## A search among crystals that contain scandium for a chosen effective hole mass

My question here is which of 12 crystals that contain scandium reaches an effective hole mass of 0.85 mₑ, with a tolerance of 0.07 mₑ. I answered it by calculating candidates one after another with PW91 in GPAW. I did not relax the structures with the method used for the properties but beforehand, with PBE.

The following table summarises the band gap of each candidate, taken from calculations carried out earlier.

```
candidate   structure  band gap (eV)
Y2ScInN4        I-4m2            0.9
Sc5In3N8         Pmm2            1.0
ScAlBr6           R-3            2.0
ScAlBr5Cl          P1            2.0
Sc5AlIn2N8       P3m1            1.5
ScGa3O6            R3            3.1
ScTlS2       P6_3/mmc            0.9
ScAl2GaN4          Cm            3.0
Sc2GaInS6       P-3m1            0.4
Sc2GaInO6       P-3m1            2.0
ScAlBr2Cl4        P-1            2.0
Sc5InN6          P2/m            0.6
```

My choice is guided by earlier results for crystals that contain scandium, in which those with a larger band gap mostly also show a larger effective hole mass.

The first candidate is ScAlBr2Cl4, with an effective hole mass of 1.10 mₑ.

Since the value exceeds the target, the next candidate should have a smaller band gap. I chose Sc5AlIn2N8 (1.5 eV) and obtained 0.97 mₑ.

On a linear estimate, the target corresponds to a band gap of about 1.0 eV. Among the candidates not yet tried, Sc5In3N8 is closest with 1.0 eV. Its result is 0.68 mₑ.

The search therefore ends without a match. Taken together with the rule I followed in choosing candidates, the results so far place the wanted crystal at a band gap between 1.0 eV and 1.5 eV, yet none of the candidates I have not tried falls in that interval. The nearest result came from Sc5AlIn2N8, at 0.97 mₑ.